Among 9 crystals of three elements, one with a band gap of 5.7 eV ± 0.1 eV is to be found. mBJ calculations in VASP are made for one candidate at a time. The calculations were done on structures that had previously been relaxed with HSE06. For each candidate, the mean atomic mass is known beforehand. These values are listed here.

```json
[
  {"candidate": "In2SeS4 (I4/m)", "mean atomic mass (u)": 62},
  {"candidate": "Ga2TeSe (Ima2)", "mean atomic mass (u)": 87},
  {"candidate": "AgGaS2 (P3m1)", "mean atomic mass (u)": 60},
  {"candidate": "NbTlO4 (P2/c)", "mean atomic mass (u)": 60},
  {"candidate": "LaInO3 (cubic perovskite)", "mean atomic mass (u)": 60},
  {"candidate": "Pb2Bi2O7 (Fd-3m)", "mean atomic mass (u)": 86},
  {"candidate": "LaAlO3 (cubic perovskite)", "mean atomic mass (u)": 43},
  {"candidate": "Y3InO6 (R3)", "mean atomic mass (u)": 48},
  {"candidate": "MgWN2 (P6_3/mmc)", "mean atomic mass (u)": 59}
]
```

Among crystals of three elements, a higher mean atomic mass has mostly been found together with a smaller band gap in earlier results. The choice of the next candidate was guided by this.

The first candidate is NbTlO4, for which 3.3 eV is obtained. Since the value is too low, a lower mean atomic mass is looked for. Y3InO6 (48 u) is chosen and gives 5.7 eV. Since the result lies within the tolerance of the target, the search among the crystals is ended here, after two runs.